Adjusting share of C replaced by Ge to reach a chosen lattice parameter a in C (diamond)

Using GPAW with PBEsol, the search determines the share of C replaced by Ge at which the lattice parameter a of C (diamond) equals 5.7030 Å, within a tolerance of 0.1000 Å. Runs are possible only at the following settings: 0, 62.5, 75 and 100 %.

The search begins at 75 %, where the calculation gives 5.1375 Å. Because the result is too low and one run cannot tell which way to go, 0 % is tried as a second setting, giving 3.5512 Å. The last step moved the value the wrong way, so the next run is at 100 %, on the other side, and gives 5.6871 Å. The value is close enough to the target, and the workflow ends the search at this point.

Taken together, the runs described in this section are summarised below in the order in which they were made.

\begin{tabular}{lr}
\hline
share replaced (\%) & a (Å) \\
\hline
75 & 5.1375 \\
0 & 3.5512 \\
100 & 5.6871 \\
\hline
\end{tabular}